This search sought the pressure giving HgCdSe2 (P3m1) a minimum direct gap of 0.27 eV, within 0.01 eV. All runs used HSE06 with PySCF 2.15.1. The geometries came from an earlier relaxation with PBE. Runs were possible only at 0, 1, 2, 3 and 4 GPa.

The first run, at 0 GPa, gave 0.19 eV.

Run 1, at the end of the range, fell short of the target. The search therefore continued on the one remaining side with 2 GPa, which gave 0.27 eV.

The result fell inside the tolerance, so no further runs were made. The search took two runs.